Task: find the share of Ge replaced by Si at which Ge3SnO8 (P2) has a band gap of 1.57 eV (tolerance 0.10 eV). Calculations are run with PBEsol in VASP. Only the settings 0, 33.3, 66.7 and 100 % are available for calculation.

A first run at 100 % gives 3.71 eV. The first run was made at an end of the available range and gave a value that was too high, so only settings on one side remain. 33.3 % was run next and gave 2.16 eV. The linear estimate is about 8 %. Nearest setting: 0 %. Result: 1.62 eV. This is within the tolerance, and the search ends.

All runs are collected below in the order performed.

| share replaced (%) | band gap (eV) |
|---|---|
| 100 | 3.71 |
| 33.3 | 2.16 |
| 0 | 1.62 |